Using PBEsol in GPAW 26.7.0, we searched for the biaxial strain in the (0001) plane giving a Fermi velocity of 7.64 ×10⁵ m/s for Si2GeC (R3m), to within 0.10 ×10⁵ m/s. All structures had first been relaxed with PBE. Only the settings -1.6, -0.8, 0, +0.8 and +1.6 % were accessible to the calculations.

Starting at 0 %, we obtained 6.50 ×10⁵ m/s. The result fell short of the target. To find the direction, a second run followed at -1.6 %, which gave 7.67 ×10⁵ m/s. The value was within the tolerance, which ended the search.